Among 11 crystals of space group Pm-3m, we search for one with a transverse speed of sound of 3.20 km/s within 0.08 km/s, calculating each candidate separately with MACE-MPA-0 in MACE. The candidates and their known mean atomic masses are listed in the table.

| candidate | mean atomic mass (u) |
|---|---|
| PrB6 | 29.40 |
| Pb4TeS3 | 131.57 |
| Sc3SnB | 52.88 |
| Hf3TiC4 | 78.92 |
| Ta4Si3C | 102.51 |
| Sc3AlN | 35.17 |
| Cd4SO3 | 66.21 |
| HfTa3C4 | 96.17 |
| AlFe3C | 41.31 |
| Ge4Te3S | 88.17 |
| MnCd3O4 | 57.02 |

Among crystals of space group Pm-3m, a higher mean atomic mass has mostly come with a lower transverse speed of sound in earlier results. The search used this to decide which candidate to try.

The first candidate is HfTa3C4, and its transverse speed of sound comes out as 4.05 km/s. This is too high, so a crystal with a higher mean atomic mass is next: Pb4TeS3, whose mean atomic mass is 131.57 u. It gives 1.74 km/s. A straight line through the last two results puts the target at a mean atomic mass of about 109.20 u. Of the remaining candidates, Ta4Si3C comes nearest (102.51 u), and it gives 2.97 km/s. To reach the target of 3.20 km/s, the search rule and the values obtained so far call for a mean atomic mass in the range 96.17 u to 102.51 u. The untried candidates all lie outside this range, and for this reason no further runs were made. The best result remains that of Ta4Si3C, 2.97 km/s.